The question is which biaxial strain in its plane brings the ionisation energy of AsP (single layer) to 4.811 eV, within 0.020 eV. Calculations with HSE06@PBE in GPAW 26.7.0 answer it. Structure relaxation used a different method: PBEsol. The available settings are -1.5, -0.75, 0, +0.75 and +1.5 %. No others can be run.

The first run, at −0.75 %, gives 4.716 eV. This undershoots the target. A second setting, +0.75 %, tests the direction. The result is 4.909 eV. A straight line through the last two runs reaches the target near −0.01 %. The nearest available setting is 0 %. It gives 4.814 eV. The result lies within the tolerance. No further runs are needed.

Below is the full list of runs, from first to last.

```
strain (%)  ionisation energy (eV)
−0.75                        4.716
0.75                         4.909
0                            4.814
```